The question here is at which biaxial strain in the (001) plane the maximum zone-centre phonon frequency without LO shift of HfN (rock salt) reaches 486.6 cm⁻¹, within 0.9 cm⁻¹, and we answer it with PBE calculations in the unnamed code. The settings open to us are 0, +0.75, +1.5 and +2.25 %, and no runs are possible in between.

A first run at +1.5 % comes out at 492.9 cm⁻¹.

Since the value is too high and one point alone gives no direction, we try 0 % next, which yields 479.4 cm⁻¹.

A straight line through the last two runs reaches the target at about +0.80 %. The nearest available setting is +0.75 %, and it gives 486.8 cm⁻¹.

This meets the tolerance, and the search is finished.